For TiAl2O5 (Cmc2_1), the aim is a volume per atom of 10.182 Å³, within 0.008 Å³, and the strain along [010] under uniaxial stress needed for it is sought through calculations with rigid-ion Morse in LAMMPS. Runs could be performed at 0, +1, +2 and +3 % and at no other settings.

At 0 %, the first run yields 10.133 Å³. The value so far was too low. Since stretching a crystal usually gives it more volume, the next run moved to +1 %, which gave 10.186 Å³. This meets the target: at +1 % the value is 10.186 Å³, after two runs in all.